Adjustment of the biaxial strain in the (0001) plane for a chosen density of Sc6InN7 (R-3m)

To find the biaxial strain in the (0001) plane that gives Sc6InN7 (R-3m) a density of 4.80 g/cm³ within 0.02 g/cm³, I ran a series of PBEsol calculations with VASP 6.6.1. I could run the calculations only at the following settings: -3, -1.5, 0, +1.5 and +3 %.

My first calculation was made at 0 % and gave 5.03 g/cm³. It is known that stretching a crystal usually lowers its density. Because the current value was too high, this pointed to +1.5 % as the next setting, and the run there gave 4.91 g/cm³.

The last two runs, joined by a straight line, point to about +2.9 %. I therefore calculated at +3 % and obtained 4.81 g/cm³. This is within the tolerance, so the search ended there after three runs.